This section locates, by r2SCAN+rVV10 calculations in VASP 6.6.1, the pressure for which the lattice parameter a of LiO (P6_3/mmc) equals 3.0641 Å within 0.0030 Å. Calculations are available only at 0, 1.5, 3, 4.5 and 6 GPa.

The first run, at 0 GPa, gives 3.0932 Å.
The value so far is too high. Since pressure usually shortens the lattice parameters, the next run used 1.5 GPa, which gave 3.0779 Å.
A straight line through the last two runs reaches the target at about 2.9 GPa. The nearest available setting, 3 GPa, gives 3.0637 Å.
With this, the search for 3.0641 Å is complete after three runs.

For reference, the table gives all runs in the sequence in which they were performed.

```
pressure (GPa)   a (Å)
0               3.0932
1.5             3.0779
3               3.0637
```